At what strain along [0001] under uniaxial stress would the transverse strain of Mg2ZnO3 (P-3m1) reach −0.301 %, within 0.030 %? Calculations with r2SCAN in the unnamed code were used to find out. Only a fixed set of settings was available for the simulations: -1.6, -0.8, +0.8 and +1.6 %.

A first calculation at +0.8 % yielded −0.153 %. The value so far was too high. Since a crystal that is stretched in one direction usually shrinks across it, the next run used +1.6 %, which gave −0.298 %. The value was within the tolerance of the target, which ended the search after two runs.